Our target is an in-plane stress of -2.342 GPa for AlGaSbAs (P3m1), within 0.200 GPa. We vary the biaxial strain in the (0001) plane and calculate each setting with PBE in VASP. We treat the settings as a discrete list: -1.6, -0.8, +0.8 and +1.6 %. A run at any value outside this list is not possible.

We begin at -0.8 %, which gives -1.077 GPa. So far the result is too high. We know that more stretching needs more tensile stress. This points us to -1.6 %, and the run there gives -2.217 GPa. The result matches -2.342 GPa within the tolerance, which ends the search.